## Search over thickness of a film with (100) faces for a wanted electron affinity in AlFeF5 (Immm)

Search over thickness of a film with (100) faces for AlFeF5 (Immm), target electron affinity 3.801 eV within 0.020 eV, using RPBE in GPAW. Geometries come from an earlier relaxation with PBEsol. Only 3.6, 5.4, 7.2 and 9 Å are available as settings.

Run 1, at 7.2 Å, gives 3.737 eV.

Too low, and the direction is not yet known, so a second run at 3.6 Å: 4.048 eV.

The results at 3.6 Å and 7.2 Å straddle the target. 5.4 Å lies between and gives 3.797 eV.

That meets the target of 3.801 eV within tolerance after three runs. Search complete.